Finding the share of Se replaced by S that gives WMoSe4 (P-6m2) a chosen volume per atom

The volume per atom of WMoSe4 (P-6m2) is to reach 18.55 Å³ within 0.10 Å³. The share of Se replaced by S needed is found by calculations with r2SCAN+D3(BJ) in the unnamed code. The available settings are limited to 0, 25, 50, 75 and 100 %.

Run 1 at 50 %: 19.13 Å³. The value is too high, and the direction is not yet known. A second run at 75 % gives 18.53 Å³. That matches 18.55 Å³ within tolerance, and the search stops here, after two runs.